Finding the share of Nb replaced by Ta at which Nb2Ge2BiSb (P4mm) has a desired lattice parameter c

To establish the share of Nb replaced by Ta at which the lattice parameter c of Nb2Ge2BiSb (P4mm) equaled 8.3328 Å to within 0.0020 Å, a series of PET-OMat-S calculations was run in UPET 0.3.1. Only the settings 0, 25, 50, 75 and 100 % were available for the calculations.

At 0 %, the initial run resulted in 8.3780 Å. With the first result too high at an end of the available range, all remaining candidates lay on a single side. 25 % was tried next and gave 8.3735 Å. The previous step moved toward the target without reaching it. A run further along, at 50 %, yielded 8.3602 Å. Continuing in the same direction beyond the last setting, a run at 75 % gave 8.3493 Å. Since the last change was in the correct direction but too small, we continued to 100 % and obtained 8.3322 Å. The result was accordingly accepted as matching the target of 8.3328 Å, and the search was stopped. Interpolated between the runs, the value of 8.3328 Å corresponded to a setting of about 99.1 %.

The runs were performed in the sequence given in the following table.

| share replaced (%) | c (Å) |
|---|---|
| 0 | 8.3780 |
| 25 | 8.3735 |
| 50 | 8.3602 |
| 75 | 8.3493 |
| 100 | 8.3322 |